Calculations with r2SCAN (VASP) were used to establish which biaxial strain in the (11-20) plane brings the mean nearest-neighbour distance of GaInN2 (P3m1) to 2.0112 Å, with a tolerance of 0.0030 Å. Runs are restricted to -3, -1.5, 0, +1.5 and +3 %.

Starting at 0 %, the calculation yields 1.9976 Å. The value obtained so far is too low. Since stretching a crystal usually moves its atoms apart, the next run uses +3 %, which gives 2.0230 Å.

Joining the last two runs by a straight line gives an estimate of about +1.6 %, and the closest setting that can be used, +1.5 %, gives 2.0096 Å. This lies within the tolerance, so the search ends here.